## Target band gap: a search among crystals that contain fluorine

Candidates: 8 crystals that contain fluorine. Wanted: a band gap of 3.2 eV, tolerance 0.1 eV. The band gap is computed candidate by candidate with r2SCAN+SOC in the unnamed code.

Each candidate's mean atomic mass is known in advance:

```json
[
  {"candidate": "TlF (Pbcm)", "mean atomic mass (u)": 111.7},
  {"candidate": "SnClF (Pnma)", "mean atomic mass (u)": 57.7},
  {"candidate": "CsCdF3 (cubic perovskite)", "mean atomic mass (u)": 60.5},
  {"candidate": "CsCaF3 (cubic perovskite)", "mean atomic mass (u)": 46.0},
  {"candidate": "PbClF (P4/nmm)", "mean atomic mass (u)": 87.2},
  {"candidate": "BaFI (P4/nmm)", "mean atomic mass (u)": 94.4},
  {"candidate": "TlCdF3 (cubic perovskite)", "mean atomic mass (u)": 74.8},
  {"candidate": "HgF2 (fluorite)", "mean atomic mass (u)": 79.5}
]
```

The search relies on earlier results for crystals that contain fluorine. In these, the band gap is mostly smaller where the mean atomic mass is higher.

First: BaFI. Result: 4.1 eV.

Too high. So the next pick has a higher mean atomic mass. TlF, with 111.7 u, gives 3.2 eV.

TlF meets the target with 3.2 eV. The search took two runs.